**Which strain along [100] under uniaxial stress gives HfSnTe2Se2 (C2) the wanted volume per atom**

For HfSnTe2Se2 (C2), the strain along [100] under uniaxial stress that gives a volume per atom of 36.981 Å³, within 0.040 Å³, is sought here with r2SCAN in VASP. Calculations can be carried out only at the following settings: -1.5, -0.75, 0, +0.75 and +1.5 %.

The search starts at -0.75 %, which gives 36.601 Å³. So far the result is too low, and stretching a crystal usually gives it more volume. This points to 0 % as the next setting, which yields 36.770 Å³. The last two runs, joined by a straight line, put the target near +0.94 %. +0.75 % is the closest available setting and gives 36.955 Å³. The search is complete, since this value is within the tolerance.